# Which of the crystals that contain indium has the wanted mean nearest-neighbour distance

Out of 14 crystals that contain indium, I wanted one whose mean nearest-neighbour distance came to 2.8191 Å within 0.0300 Å. I ran r2SCAN calculations in VASP, one candidate after another. For every candidate the mean atomic mass was already available, as listed below.

```
candidate	structure	mean atomic mass (u)
In3Cu2	P-3m1	94.3
InNiAgAu	F-43m	119.6
InBSbAs	Pmm2	80.6
In4BrCl3	Cm	80.7
ScInO3	cubic perovskite	41.6
InPd3	Cu3Au type	108.5
InAuPd2	P4_2/mmc	131.2
InPb	CsCl type	161.0
In7As2P5	C2	79.2
AlGa2In3P6	Pm	58.1
AlInSbP	P-4m2	73.6
AlIn5P6	Cm	65.6
Sc2AlIn3N6	C2/m	45.4
GaIn3P4	Pm-3m	67.3
```

Among crystals that contain indium, earlier results showed mean atomic mass and mean nearest-neighbour distance mostly rising together: a higher mean atomic mass usually meant a larger mean nearest-neighbour distance. This guided the choice.

The first candidate was AlIn5P6, and its mean nearest-neighbour distance came out as 2.4891 Å. Since the value was too low, I went for In3Cu2, with a higher mean atomic mass of 94.3 u. It came out at 2.7168 Å. A straight line through the last two results put the target at a mean atomic mass of about 107.2 u. Of the crystals left, InPd3 came nearest (108.5 u), and it gave 2.8320 Å. That matched the target of 2.8191 Å within the tolerance, which made this crystal the answer.